# On the biaxial strain in the (0001) plane needed for a given volume per atom in RbKSn2O3 (R-3m)

Calculations with LDA in VASP are used to find at which biaxial strain in the (0001) plane the volume per atom of RbKSn2O3 (R-3m) comes to 20.5 Å³, within 0.1 Å³. Runs could be performed at -0.8, 0, +0.8 and +1.6 % and at no other settings.

The search begins at 0 %, which gives 20.8 Å³. Here the value was too high, and stretching a crystal usually gives it more volume. The next setting chosen on that basis was -0.8 %, giving 20.5 Å³. Since this is within the tolerance of the target value, the search was complete after two runs.